The task: among 17 crystals that contain germanium, find one with a Young's modulus of 71 GPa, give or take 10 GPa. Each candidate is calculated separately with PBEsol, using the unnamed plane-wave code. For each candidate, the volume per atom is known from earlier calculations and is shown in the table.

```json
[
  {"candidate": "ZrPtGe (half-Heusler)", "volume per atom (Å³)": 19.2},
  {"candidate": "WSiGe (F222)", "volume per atom (Å³)": 14.1},
  {"candidate": "Ti4Pd3PtGe4 (P-43m)", "volume per atom (Å³)": 17.1},
  {"candidate": "VMo4Si2Ge (I4/mcm)", "volume per atom (Å³)": 14.0},
  {"candidate": "Si3GePb2C6 (P31m)", "volume per atom (Å³)": 12.9},
  {"candidate": "SiGePb6O2 (P4/mmm)", "volume per atom (Å³)": 23.9},
  {"candidate": "IrRuSiGe (P4mm)", "volume per atom (Å³)": 13.4},
  {"candidate": "SiGeO4 (F-43m)", "volume per atom (Å³)": 18.9},
  {"candidate": "SiGePb (C2/m)", "volume per atom (Å³)": 26.8},
  {"candidate": "Li3Co4Ni2Ge3 (Imm2)", "volume per atom (Å³)": 10.6},
  {"candidate": "MnPtGe (P6_3/mmc)", "volume per atom (Å³)": 14.4},
  {"candidate": "ZrTiGe2 (P-6m2)", "volume per atom (Å³)": 17.4},
  {"candidate": "Ge3Se5O (P1)", "volume per atom (Å³)": 24.4},
  {"candidate": "SiGe4 (R-3m)", "volume per atom (Å³)": 22.2},
  {"candidate": "HfGe2N4 (Cc)", "volume per atom (Å³)": 11.7},
  {"candidate": "Sc2FeGe2Sn4 (I4/mmm)", "volume per atom (Å³)": 20.8},
  {"candidate": "Ag2GeTe3 (Cmc2_1)", "volume per atom (Å³)": 30.3}
]
```

For crystals that contain germanium, earlier results show the volume per atom and the Young's modulus mostly moving in opposite directions, so a larger volume per atom suggests a lower Young's modulus. That guides our choice.

1. We start with HfGe2N4, which gives 231 GPa.
2. Since the result exceeds the target, the next candidate has a larger volume per atom. This is Sc2FeGe2Sn4 (20.8 Å³), which gives 82 GPa.
3. Using a linear estimate through the last two points, we aim for a volume per atom of about 21.5 Å³. That leads us to SiGe4, with 22.2 Å³, and the result is 127 GPa.
4. The value for SiGe4 went the wrong way. This shows that the volume per atom is only a rough guide. Since the result exceeds the target, the next candidate has a larger volume per atom. This is SiGePb (26.8 Å³), which gives 72 GPa.

The result is close enough, so the search can stop here with this crystal.